## Determination of the share of Ni replaced by Cu that gives MnFeNi2 (P4/mmm) a prescribed distance to the site's neighbours

Calculations with PBE in VASP are used to find the share of Ni replaced by Cu at which the distance to the site's neighbours of MnFeNi2 (P4/mmm) comes to 2.5751 Å, allowing a deviation of 0.0010 Å. It should be understood that results can be obtained solely at 0, 6.25, 12.5 and 25 %.

At 0 %, the starting point, the result is 2.5620 Å. A value that is too low at the extreme setting used first confines the search to one side. Accordingly, the next run is made at 6.25 % and gives 2.5751 Å. This value lies within the tolerance, so no further runs are needed.